To see where the band gap of WO3 (P4/ncc) comes to 1.723 eV within 0.020 eV, I varied the biaxial strain in the (001) plane and calculated each case with r2SCAN in the unnamed code. Any run I do has to be at one of -2, -1, 0 and +1 %, as no other settings are possible.

At 0 %, the first result was 1.532 eV. The result fell short of the target. I needed a second point to find the direction, so I tried −2 %. That gave 1.715 eV. This is close enough to 1.723 eV, and the search ended with that run.